At what biaxial strain in the (10-10) plane does the in-plane stress of ZrHf7N8 (P-6m2) reach -11.6 GPa, to within 1.0 GPa? We answer this with calculations using MACE-MPA-0 in MACE. We can carry out runs at -2, -1, +1 and +2 % and at no other settings.

The search opens with a run at +1 %, which gives 5.2 GPa.
So far the value is too high. Physics gives a clear hint here: more stretching needs more tensile stress. Following that hint, we move to -2 % and obtain -12.1 GPa.
This is within the tolerance, and the search ends here after two runs.
Interpolation between the runs places exactly -11.6 GPa at about -1.91 %.